We have 14 crystals of space group Pm-3m that contain hydrogen. We want one with a density of 9.98 g/cm³, give or take 0.40 g/cm³. Each candidate is calculated separately with PBE in the unnamed code. The mean atomic mass does not need to be calculated. The table below gives it for every candidate.

```
candidate,mean atomic mass (u)
Cu3AuH3,55.8
Li3TeH,29.9
Cu2H3,26.0
H,1.0
KH4,8.6
Na4HF3,18.7
TaH3Br,52.8
VH6,8.1
Li3HSe,20.2
Hf2H3,72.0
Ta3H8,50.1
Pt2H3,78.6
Ga2H3,28.5
Sb8H,108.3
```

Earlier results for crystals of space group Pm-3m that contain hydrogen show a trend. Those with a higher mean atomic mass mostly have a higher density. We use this to guide our choice.

The search starts at KH4. There the density is 0.72 g/cm³. This falls short of the target. Next we look for a higher mean atomic mass. We take Pt2H3, whose mean atomic mass is 78.6 u. It yields 10.07 g/cm³. This crystal fits. The search is over.